# Adjustment of the density of states near the Fermi level of HfRh3Ir3As4 (Amm2) by share of Rh replaced by Co

This entry records the search for the share of Rh replaced by Co at which the density of states near the Fermi level of HfRh3Ir3As4 (Amm2) reaches 0.624 states/eV per atom, within 0.006 states/eV per atom. Each run is a PBE calculation performed in CP2K. Calculations are available only at the following settings: 0, 33.3, 66.7 and 100 %.

At 100 %, the initial calculation yields 0.635 states/eV per atom.
At the extreme setting used first, the value was too high. This leaves only the settings on one side to be tried. The run at 33.3 % gives 0.570 states/eV per atom.
With the target enclosed by the runs at 33.3 % and 100 %, the following calculation is made at the intermediate setting 66.7 %, giving 0.621 states/eV per atom.
This is close enough to the target of 0.624 states/eV per atom to satisfy the tolerance. The search therefore ends, having required three runs.